## Screening crystals of space group R3m for a target band gap

To identify which of 13 crystals of space group R3m has a band gap of 3.45 eV, within 0.30 eV, candidates are calculated singly with HSE06 in PySCF. The geometries used here had been relaxed with r2SCAN. The candidates and their known mean atomic mass are as follows.

```
candidate  mean atomic mass (u)
AlInAsP                   61.92
KClO3                     24.51
RbClO3                    33.78
KNbO3                     36.00
AlInSbP                   73.63
B2SbAs                    54.58
CsClO3                    43.27
VCu3SeS3                  52.09
BaTiO3                    46.64
LiBrO3                    26.97
In2AsP                    83.88
CdPbTeSe                 131.55
Al2SbP                    51.67
```

As a guide, earlier data on crystals of space group R3m show that the band gap is mostly smaller for those whose mean atomic mass is higher.

For AlInAsP, the first candidate, the band gap comes out as 1.41 eV.

The result is too low. The next candidate, CsClO3, has a lower mean atomic mass (43.27 u) and gives 7.00 eV.

Drawing a straight line through the two latest results gives a mean atomic mass of roughly 55.11 u. Among the candidates left, B2SbAs (54.58 u) is closest and gives 1.35 eV.

The linear estimate from the last two results is a mean atomic mass of about 50.38 u. Al2SbP, with 51.67 u, is the nearest remaining candidate. Its result is 1.05 eV.

Against the rule of thumb, Al2SbP moved the result away from the target. The mean atomic mass is therefore not the only factor, and the search goes on. Since the value falls short of the target, a crystal with a lower mean atomic mass is chosen next. This is BaTiO3, at 46.64 u, which gives 3.65 eV.

The search ends here, since this crystal meets the target within the tolerance.